This entry searches 12 crystals of three elements for one with a density of 6.091 g/cm³, within 0.300 g/cm³. Candidates are calculated one by one with PBE in VASP 6.6.1.

Known mean atomic mass for each candidate:

| candidate | mean atomic mass (u) |
|---|---|
| GeSn3Se4 (Cmmm) | 93 |
| Zr2SeS2 (P-6m2) | 65 |
| Sc4AlAs (F-43m) | 47 |
| Mg3ZrN (Pm-3m) | 36 |
| Ga4Sb3P (Pmm2) | 84 |
| CaCu4Bi (F-43m) | 84 |
| SrAg2B2 (C2/m) | 65 |
| ZrTa3Be (P4mm) | 129 |
| KHfS2 (P-6m2) | 70 |
| TmOsH (P4/nmm) | 120 |
| Ga4PN3 (Pm) | 44 |
| NbWS4 (R3m) | 67 |

Among crystals of three elements, those with a higher mean atomic mass mostly have a higher density. The search uses this.

The search starts with Ga4Sb3P. The result is 5.092 g/cm³. Below the target. A higher mean atomic mass is needed, so GeSn3Se4 comes next, with 93 u. Its result is 5.819 g/cm³. That matches 6.091 g/cm³. Search done after two runs.